**Search among films that contain tungsten for a wanted density of states near the Fermi level**

We searched 15 films that contain tungsten for one with a density of states near the Fermi level of 0.706 states/eV per atom, within 0.030 states/eV per atom, calculating the density of states near the Fermi level of each candidate in turn with PBEsol in VASP. For each candidate, the mean nearest-neighbour distance was available from previous calculations. These values are listed here.

| candidate | crystal structure | film | mean nearest-neighbour distance (Å) |
|---|---|---|---|
| ReWMo(110) | – | 9 Å, Re at the surface | 2.616 |
| Co3W2Si4(111) | – | 9 Å, W at the surface | 2.305 |
| WSnO4(100) | Cmmm | 10.2 Å | 1.944 |
| WSi2(101) | I4/mmm | 8.9 Å | 2.548 |
| TiW2(100) | Fmmm | 4.7 Å | 2.549 |
| Ta2WMo(010) | Immm | 6.9 Å | 2.723 |
| NbW4(110) | I4/mmm | 6.7 Å | 2.676 |
| W3Si5Ge(010) | Cm | 6.8 Å | 2.529 |
| WMo2(001) | Fmmm | 13.4 Å | 2.663 |
| Ti2WSi3Ge3(100) | – | 8 Å, Ge at the surface | 2.565 |
| WMoO4(010) | Cmmm | 14.0 Å | 1.949 |
| W6C5(010) | C2/m | 9.1 Å | 2.106 |
| NiW(110) | P4/mmm | 11.3 Å | 2.553 |
| WB2(10-10) | P6_3/mmc | 7.6 Å | 1.890 |
| WMo2Ge(001) | – | 10 Å, Ge at the surface | 2.656 |

The choice of the next candidate followed earlier results for films that contain tungsten, in which a larger mean nearest-neighbour distance was mostly accompanied by a higher density of states near the Fermi level.

The search began with WMo2(001). Its density of states near the Fermi level was calculated as 0.758 states/eV per atom.

Since the value was too high, the next candidate had a smaller mean nearest-neighbour distance. This was ReWMo(110), with a mean nearest-neighbour distance of 2.616 Å, and it gave 0.946 states/eV per atom.

With ReWMo(110), the result moved away from the target although the rule of thumb suggested otherwise, so the mean nearest-neighbour distance was not the only factor at work. The search continued. Because the last result was too high, W3Si5Ge(010), with a smaller mean nearest-neighbour distance of 2.529 Å, was calculated next and gave 0.697 states/eV per atom.

This was the crystal we had been looking for, and the search ended there.